The aim was to find the biaxial strain in the (001) plane at which the density of Na3Cu5O4 (Cm) reached 4.639 g/cm³, within 0.006 g/cm³. This was answered with PET-OMat-S+D3(BJ) calculations in UPET. Only the settings -2.4, -1.6, -0.8 and 0 % were available for the runs.

The search began at −2.4 %, which gave 4.686 g/cm³. The result up to this point was too high, and stretching a crystal usually lowers its density. The search therefore went on with −1.6 %, which gave 4.657 g/cm³. A straight line through the last two runs reached the target at about −1.10 %. The nearest setting available, −0.8 %, gave 4.628 g/cm³. The search ended without a match. The settings −1.6 % and −0.8 % are neighbours, and their results bracketed 4.639 g/cm³, yet both fell outside the tolerance. The nearest was −0.8 %, at 4.628 g/cm³. Linear interpolation between them placed the target at about −1.10 %.